**Determination of the biaxial strain in the (001) plane at which Ta (bcc) attains a specified Fermi velocity**

At which biaxial strain in the (001) plane does the Fermi velocity of Ta (bcc) come to 6.110 ×10⁵ m/s, to within 0.005 ×10⁵ m/s? This is answered here by PBEsol calculations using the unnamed code. Runs are limited to the following settings: -0.5, 0, +0.5 and +1 %.

At 0 %, a value of 6.151 ×10⁵ m/s is obtained. The value is above the target, and the direction of change is not yet known, so -0.5 % is tried next. It gives 6.164 ×10⁵ m/s. The change moved the value away from the target. A run on the other side, at +1 %, gives 6.058 ×10⁵ m/s.

The results at 0 % and +1 % bracket the target. The next run, at +0.5 %, yields 6.111 ×10⁵ m/s. With this result inside the tolerance, the search is complete after four runs. From interpolation between the runs, about +0.509 % is estimated for exactly 6.110 ×10⁵ m/s.